**Maximum zone-centre phonon frequency without LO shift of SiSn3C4 (P-43m) as a function of biaxial strain in the (001) plane**

For SiSn3C4 (P-43m), the maximum zone-centre phonon frequency without LO shift is to be brought to 715.2 cm⁻¹, within 2.0 cm⁻¹, by choice of biaxial strain in the (001) plane. Each run is a calculation with LDA in the unnamed code. The set of settings for which results can be obtained is limited to -1.6, -0.8, 0, +0.8 and +1.6 %.

The search begins at 0 %, where the value is 706.1 cm⁻¹.

This is too low. One run does not show which way to go, so a second run is made at −0.8 %. It gives 715.2 cm⁻¹. The tolerance is met, so no further run is needed.